At which biaxial strain in the (100) plane does the volume per atom of TiTaSiGe (Pmmn) come to 15.470 Å³, within 0.030 Å³? Calculations with r2SCAN in VASP 6.6.1 answer the question. Runs exist only at the following settings: -1.2, 0, +1.2 and +2.4 %.

A first run at 0 % returns 15.689 Å³. Because the value is too high and stretching a crystal usually gives it more volume, the search chooses -1.2 % next. That run returns 15.481 Å³. With this result inside the tolerance, the search is complete.